For 8 crystals that contain dysprosium, the formation energy is not yet known. The crystal that reaches -0.2217 eV/atom, within 0.0200 eV/atom, is located by calculating the candidates successively with PBEsol in the unnamed code.

Previous calculations have established the mean nearest-neighbour distance of all candidates. The values are collected in the table that follows.

| candidate | structure | mean nearest-neighbour distance (Å) |
|---|---|---|
| LaDyNi2C4 | Amm2 | 1.84 |
| DyPtBi | half-Heusler | 2.89 |
| LiDy4MnCd2 | R-3m | 3.09 |
| DyZnTl | P6_3/mmc | 2.88 |
| LiDy4Cd2Fe | R-3m | 2.98 |
| DyMn2Si2 | I4/mmm | 2.46 |
| DyLuZn17 | R3m | 2.58 |
| ThDy | CsCl type | 3.38 |

Within crystals that contain dysprosium, earlier calculations show that a higher formation energy mostly accompanies a larger mean nearest-neighbour distance. Candidates are chosen with this in mind.

For ThDy, the first candidate, the calculation yields 0.0985 eV/atom.

As the result exceeds the target, the next candidate should have a smaller mean nearest-neighbour distance. LiDy4Cd2Fe, with 2.98 Å, gives -0.0783 eV/atom.

On a linear estimate from the two most recent results, the target corresponds to a mean nearest-neighbour distance near 2.66 Å. The closest remaining candidate is DyLuZn17, at 2.58 Å. Its result is -0.2294 eV/atom.

Its value lies within the tolerance, and this crystal is accordingly the one that was sought. The search required three runs.